Which of 11 crystals of three elements has a minimum direct gap of 1.779 eV, within 0.100 eV? The minimum direct gap is calculated for one candidate at a time with PBE in VASP.

Earlier calculations provide the mean nearest-neighbour distance for every candidate, as shown below.

| candidate | structure | mean nearest-neighbour distance (Å) |
|---|---|---|
| HfSiO4 | F-43m | 1.68 |
| CdPbS2 | I4/mcm | 2.75 |
| CaBe3O4 | P-62c | 1.69 |
| SrSnO3 | Pnma | 2.18 |
| Cd3PbSe4 | R3m | 2.72 |
| Sn2CO6 | C222 | 1.64 |
| ZrSi5N8 | I-4 | 1.77 |
| Sc2PbTe4 | Pnma | 2.96 |
| Al7Sb5As2 | R3m | 2.60 |
| Pb2TeSe | R-3m | 3.16 |
| Al2InP3 | P3m1 | 2.41 |

The choice is guided by earlier results for crystals of three elements, in which the minimum direct gap is mostly smaller where the mean nearest-neighbour distance is larger. Calculation begins with ZrSi5N8, whose minimum direct gap is 3.280 eV. The value is too high. Al2InP3 is calculated next, because its mean nearest-neighbour distance of 2.41 Å is larger. The result is 1.754 eV. This crystal meets the criterion, and the search concludes after two runs.